I wanted to find the biaxial strain in the (0001) plane at which the density of states near the Fermi level of NbWTe4 (P-6m2) reaches 0.68 states/eV per atom, within 0.01 states/eV per atom, using rev-vdW-DF2 calculations in VASP. I can only run calculations at the following settings: -3, -2, -1 and 0 %.

I started at -3 % and obtained 0.75 states/eV per atom.

Because the first result was too high at the extreme setting, only one side of the range is left to search. I took -2 % next and obtained 0.68 states/eV per atom.

The result lies within the tolerance of the target, so no further runs are needed.